## A target band gap among crystals that contain tellurium

We have 10 crystals that contain tellurium and want the one whose band gap is 1.621 eV, within 0.200 eV. Each candidate gets its own TASK calculation in GPAW, one after another. All crystal structures had been relaxed with r2SCAN before these calculations were run. Each candidate's mean atomic mass is already available, as listed here:

| candidate | structure | mean atomic mass (u) |
|---|---|---|
| SnTe | rock salt | 123.2 |
| AlAgSiTe3Se | P1 | 89.2 |
| Na3TeF | Pm-3m | 43.1 |
| Zn2CdTeSe2 | P3m1 | 88.1 |
| Rb3TeF | Pm-3m | 80.6 |
| CdTe | wurtzite | 120.0 |
| Mg4Te3Se | P-4m2 | 69.9 |
| Ge3SnTe4 | C2/m | 105.9 |
| MnCdTe2 | Cm | 105.6 |
| Zn2Cd2Te3Se | P3m1 | 102.2 |

What guides the choice is a trend in earlier results for crystals that contain tellurium: where the mean atomic mass is higher, the band gap is mostly smaller.

1. Our first pick is Mg4Te3Se. It comes out at 4.177 eV.
2. The result is too high, so a crystal with a higher mean atomic mass comes next: Ge3SnTe4, with a mean atomic mass of 105.9 u. It gives 0.198 eV.
3. The linear estimate from the last two results is a mean atomic mass of about 93.0 u. Of those left, AlAgSiTe3Se is nearest, with 89.2 u, and it comes out at 2.283 eV.
4. We're above the target, so we pick Zn2Cd2Te3Se, whose mean atomic mass of 102.2 u is higher. That gives 1.414 eV.

So here is where the search ends up. Going by the results so far and the rule we used to steer it, the crystal we want should have its mean atomic mass somewhere between 89.2 u and 102.2 u, but none of the untried candidates falls in that window. After four runs, the closest we got was the value of Zn2Cd2Te3Se, at 1.414 eV.